**Screening crystals that contain arsenic for a chosen minimum direct gap**

The search covers 8 crystals that contain arsenic, looking for a minimum direct gap of 1.886 eV within 0.050 eV, and each candidate is calculated individually with HSE06@PBE in GPAW. The crystal structures were relaxed beforehand with r2SCAN.

The mean atomic mass is already known for every candidate and is listed below.

```
candidate  structure  mean atomic mass (u)
AlIn3As4          Cm                  83.9
Ag3AsS3          R3c                  70.7
Al2AsP            Cm                  40.0
AlIn2As2P       Imm2                  72.9
Na3AsS4        I-43m                  34.0
AlInAsP           Pm                  61.9
Na2SnAs2        Ibam                  62.9
Ga3AsP2         P3m1                  57.7
```

Since earlier results for crystals that contain arsenic show that a higher mean atomic mass mostly comes with a smaller minimum direct gap, that relation is used to decide which candidate to try. First up is Na3AsS4, with a result of 2.695 eV. Being too high, this calls for a candidate with a mean atomic mass that is higher. Ga3AsP2, at 57.7 u, gives 2.067 eV. A linear estimate from the last two results points to a mean atomic mass of roughly 64.5 u. The nearest remaining crystal is Na2SnAs2 (62.9 u), and its result is 1.365 eV. The last two results, joined by a straight line, suggest a mean atomic mass of about 59.0 u. That makes AlInAsP the next choice, with 61.9 u, and it returns 1.689 eV. Going by the results so far and the rule that guided the search, the crystal we want should have a mean atomic mass somewhere between 57.7 u and 61.9 u, but none of the candidates still untried falls in that range. The closest result came from Ga3AsP2, at 2.067 eV, so this is where the search ends after four runs.